Search for the strain along [1-100] under uniaxial stress that brings the uniaxial stress of ZnCdO2 (P3m1) to 0.4 GPa, within 0.1 GPa. The values are calculated with PBEsol in VASP. The set of possible settings is fixed. It consists of -1, -0.5, +0.5 and +1 %.

Start at -0.5 %. Result: -0.4 GPa. Because more stretching needs more tensile stress and the current value is too low, the next setting to try is +1 %. This yields 0.7 GPa.

From the last two runs, a straight line puts the target at about +0.59 %. At +0.5 % the value is 0.4 GPa. The result is close enough to the target 0.4 GPa. No further run is needed.